Finding the pressure that gives SnO2 (rutile) its wanted lattice parameter c

For SnO2 (rutile), we search for the pressure that brings the lattice parameter c to 3.2141 Å, within 0.0020 Å. Each run uses PBEsol in Quantum ESPRESSO 7.5. The available runs use 0, 4, 8 and 12 GPa, and nothing lies in between.

We start at 0 GPa and obtain 3.2208 Å. So far the value is too high. We know that pressure usually shortens the lattice parameters. This points to 8 GPa as the next setting, and it yields 3.1991 Å.

Drawing a straight line through the last two results, we expect the target at about 2.5 GPa. The closest setting we can use is 4 GPa, which yields 3.2096 Å. Neither 0 GPa nor 4 GPa reaches the target within the tolerance, although their results lie on either side of 3.2141 Å, and no setting exists between them. The search therefore reports 4 GPa, the closer of the two, with 3.2096 Å. Connecting the two results by a straight line gives about 2.4 GPa for the target.